To find a crystal among 12 crystals that contain aluminium whose band gap equals 0.65 eV within 0.07 eV, we calculated the band gap candidate by candidate using PBE+SOC in GPAW. Prior to these calculations, the crystal structures were relaxed with PBEsol.

Each candidate's mean atomic mass was known beforehand and is given in the table below.

```
candidate     structure  mean atomic mass (u)
TaAl             P4/mmm                 104.0
AlGa2P3            P3m1                  43.2
Al4Sb3P           P-43m                  63.0
LaAlInN3           P3m1                  53.8
AlIn2As3          I-4m2                  80.2
AlAs           wurtzite                  51.0
AlGaPN             P3m1                  35.4
YScAlN3            Imm2                  33.8
Al2Au      antifluorite                  83.6
Al4As3P           P-43m                  45.5
AlInP2              R3m                  50.9
GaAlN2             P3m1                  31.2
```

Among crystals that contain aluminium, earlier results indicate that a higher mean atomic mass is mostly accompanied by a smaller band gap. This relation was used to select the next candidate.

The first candidate, Al4As3P, gives a band gap of 1.26 eV. The value exceeds the target, and we therefore selected Al4Sb3P, whose mean atomic mass of 63.0 u is higher. Its calculation gives 0.68 eV. The crystal thus meets the target of 0.65 eV within the tolerance and is the one the search was aimed at.